Screening of point defects in crystals that contain boron by defect formation energy

This section describes a search among 12 point defects in crystals that contain boron for a defect formation energy of 1.53 eV, with a tolerance of 0.20 eV. Calculations are performed with PBEsol in the unnamed plane-wave code, one candidate at a time. For each candidate, the outward shift of the neighbours obtained in earlier calculations is shown below.

```
candidate,crystal structure,defect,mean outward shift of neighbours (Å)
Sc3Al3GaIn4BN12,P3,"N vacancy (site 1 of 8), cell of 23 atoms",0.51
BaAl2B2O7,R32,"Ba vacancy, cell of 47 atoms",0.12
AlB2AsP2,Cm,"P vacancy (3-fold site), +3% biaxial strain in the (10-10) plane, cell of 23 atoms",0.85
MgAl3B8,Pmmm,"Mg-on-Al antisite (site 2 of 2), cell of 48 atoms",0.03
NiB,Cmcm,"B vacancy, cell of 23 atoms",-0.03
In4BSb3As2,R3m,"In-on-As antisite (site 2 of 2), cell of 30 atoms",0.08
FeNi3B4,Pm,"Fe vacancy, cell of 31 atoms",0.01
Fe2MoB4,Immm,"B vacancy (9-fold site), cell of 34 atoms",-0.08
GaBSb2,R3m,"Ga vacancy, cell of 27 atoms",-0.35
B6PN5,P31m,"B vacancy (next to 3 N), cell of 35 atoms",0.30
Co9Ge4B2,I-42m,"B vacancy, cell of 29 atoms",-0.01
Mg3BN3,P4/mmm,"Mg vacancy (4-fold site), cell of 55 atoms",0.09
```

Among point defects in crystals that contain boron, earlier results show that the defect formation energy is mostly higher where the outward shift of the neighbours is larger. The candidates are chosen with this in mind.

As the first candidate, the Ga vacancy in GaBSb2 is calculated, and its defect formation energy comes out as 0.37 eV.

This result is below the target, so a crystal with a larger outward shift of the neighbours is taken next: the B vacancy in Fe2MoB4, whose outward shift of the neighbours is -0.08 Å. It gives 1.48 eV.

This is within the tolerance around the target of 1.53 eV, so this crystal is the one sought. The search is ended after two runs.